**BaFe2As2 (I4/mmm): finding the biaxial strain in the (001) plane that gives the wanted mean nearest-neighbour distance**

Our target is a mean nearest-neighbour distance of 2.5223 Å for BaFe2As2 (I4/mmm), within 0.0010 Å. We vary the biaxial strain in the (001) plane and calculate each setting with PET-OMAD-S in UPET 0.3.1. At present the workflow accepts just the settings 0, +1, +2 and +3 %.

The first result is 2.5079 Å, at 0 %. The current value is too low, and stretching a crystal usually moves its atoms apart. The next run therefore uses +1 % and returns 2.5165 Å. A linear estimate from the last two runs puts the target near +1.7 %. We run the nearest available setting, +2 %, and get 2.5230 Å. This lies within the tolerance, and the search closes after three runs.

The table below lists all runs described above, in the order in which we made them.

\begin{tabular}{lr}
\hline
strain (\%) & mean nearest-neighbour distance (Å) \\
\hline
0 & 2.5079 \\
1 & 2.5165 \\
2 & 2.5230 \\
\hline
\end{tabular}